Which strain along [1-100] under uniaxial stress gives W4Se7S (P3m1) a band gap of 0.72 eV? We accept results within 0.01 eV. The calculations use PySCF with PBE. The structures used here come from an earlier relaxation with PBE+D3(BJ). We can only run the calculation at 0, +1.2, +2.4 and +3.6 %. No other settings are available.

We begin with 0 % and obtain 0.74 eV. The first run already sat at an end of the range and came out too high. So the search can only move in one direction. We try +2.4 % next. It gives 0.70 eV. Fit a straight line to the last two points. It predicts the target at about +1.2 %. So we try +1.2 %, which gives 0.72 eV. It is within the tolerance. So three runs were enough to reach the target.